### Which of the crystals that contain indium has the wanted formation energy

The question is which of 13 crystals that contain indium has a formation energy of -0.98 eV/atom, within 0.06 eV/atom. We calculate the formation energy with PBE in Quantum ESPRESSO 7.5, one candidate at a time.

The table gives the mean atomic mass for each candidate, which we have already.

| candidate | mean atomic mass (u) |
|---|---|
| In2AgGe2 (I4_1/amd) | 96.6 |
| GaIn2Se3 (Immm) | 89.4 |
| In2Ag9Au (Cmmm) | 116.5 |
| K4LiInF8 (C2/m) | 30.7 |
| AlGa3In4Sb4As4 (R3m) | 92.6 |
| GaIn3N4 (P6_3mc) | 58.8 |
| Y3Al3In2N8 (Pm) | 43.1 |
| TiIn3N4 (Pm-3m) | 56.0 |
| Sc2InN3 (I4/mmm) | 41.1 |
| In7As3P4 (R3m) | 82.3 |
| AlInCu2O4 (Imm2) | 41.6 |
| Rb2InAuI6 (P4/mmm) | 124.4 |
| Na5In3O4 (I4/mmm) | 43.6 |

We can lean on what is known for crystals that contain indium. There, those with a higher mean atomic mass have mostly shown a higher formation energy, and this guides the choice.

Let's begin with AlGa3In4Sb4As4. Its formation energy is -0.21 eV/atom. Too high. We go to a lower mean atomic mass and take GaIn3N4, whose mean atomic mass is 58.8 u. That gives -0.03 eV/atom. Against what the rule of thumb suggests, GaIn3N4 takes us further from the target, which shows the mean atomic mass isn't the whole story. Since that's too high, we look for a lower mean atomic mass. For K4LiInF8 the mean atomic mass is 30.7 u, and the result is -2.73 eV/atom. A linear estimate from the last two results points to a mean atomic mass of roughly 48.9 u. So we take Na5In3O4, whose mean atomic mass is 43.6 u, and get -0.90 eV/atom. Fitting a straight line through the last two results gives a mean atomic mass near 43.0 u. We pick Y3Al3In2N8, at 43.1 u, the nearest one left, and get -0.97 eV/atom. This result falls within the tolerance, which makes this crystal the one being looked for.